This search goes through 9 films with (100) faces to find one with an electron affinity of 4.31 eV, within 0.10 eV. Candidates are calculated one by one with revPBE+D3(BJ), using CP2K 2026.2. The structures used here are not relaxed with the same method. They were relaxed earlier with PBEsol. From earlier calculations, the band gap of every candidate is already known:

<table>
<tr><th>candidate</th><th>crystal structure</th><th>film</th><th>band gap (eV)</th></tr>
<tr><td>MgSiO3(100)</td><td>C2/m</td><td>20.7 Å</td><td>3.24</td></tr>
<tr><td>AlIn2BN4(100)</td><td>I-4</td><td>11.4 Å</td><td>0.37</td></tr>
<tr><td>AlIn2Cu3O6(100)</td><td>C2/m</td><td>21.1 Å</td><td>0.22</td></tr>
<tr><td>SiGeO4(100)</td><td>Pmn2_1</td><td>7.0 Å</td><td>0.97</td></tr>
<tr><td>AlInBAs3(100)</td><td>Imm2</td><td>3.8 Å</td><td>0.61</td></tr>
<tr><td>Al2O3(100)</td><td>C2/m</td><td>11.5 Å</td><td>4.52</td></tr>
<tr><td>Ga2InN3(100)</td><td>Cmc2_1</td><td>14.9 Å</td><td>1.27</td></tr>
<tr><td>La2AlGaO6(100)</td><td>I4/m</td><td>10.8 Å</td><td>3.41</td></tr>
<tr><td>MgHg2SeS2(100)</td><td>I-4m2</td><td>8.4 Å</td><td>1.15</td></tr>
</table>

Earlier results for films with (100) faces show that those with a larger band gap mostly have a smaller electron affinity. This rule guides the choice of the next candidate. Starting with AlInBAs3(100), we obtain 3.83 eV. This is too low, so the next candidate should have a smaller band gap. We take AlIn2Cu3O6(100), whose band gap is 0.22 eV. It gives 5.39 eV. Linear estimate from the last two results: band gap about 0.49 eV. The nearest remaining candidate, AlIn2BN4(100) at 0.37 eV, gives 4.52 eV. No crystal was found. To see why the search stops, compare two facts. First, the results so far and the search rule require a band gap between 0.37 eV and 0.61 eV. Second, none of the candidates not yet tried lies in that range. The result nearest to the range was 4.52 eV, for AlIn2BN4(100).